This search went through 13 crystals with the wurtzite structure to find one with a minimum direct gap of 3.27 eV, within 0.30 eV, with the minimum direct gap obtained for each candidate in turn from G0W0@LDA calculations in ABINIT 10.8.3. The geometries came from an earlier relaxation with PBEsol.

The known mean atomic mass of each candidate is given below.

\begin{tabular}{lr}
\hline
candidate & mean atomic mass (u) \\
\hline
AgH & 54 \\
GaN & 42 \\
AlAs & 51 \\
BeO & 13 \\
LiCl & 21 \\
SnC & 65 \\
AgCl & 72 \\
MgSe & 52 \\
BN & 12 \\
AlP & 29 \\
CuCl & 49 \\
MgTe & 76 \\
GaAs & 72 \\
\hline
\end{tabular}

Previous results for crystals with the wurtzite structure pointed to a smaller minimum direct gap in those with a higher mean atomic mass, and this served as the guide for the search.

The search began with AlAs. Its minimum direct gap was calculated as 2.23 eV. The value fell short of the target, so the search turned to a crystal with a lower mean atomic mass, GaN at 42 u. The result was 3.24 eV. That result matched 3.27 eV within the tolerance, so the search stopped after two runs.